For Al3CuIr (P3m1), the biaxial strain in the (10-10) plane giving a density of 7.46 g/cm³ within 0.02 g/cm³ is searched for, using PET-MAD-S 1.6 as implemented in UPET. The settings considered here are restricted to -3.6, -2.4, -1.2 and 0 %.

A first calculation at 0 % gives 7.36 g/cm³. It is known that stretching a crystal usually lowers its density. With the current value too low, the calculation was therefore repeated at -2.4 %, which yielded 7.59 g/cm³. A straight line through the last two runs reaches the target at about -1.0 %. The nearest available setting, -1.2 %, gives 7.47 g/cm³. This lies within the tolerance, and the search was concluded after three runs.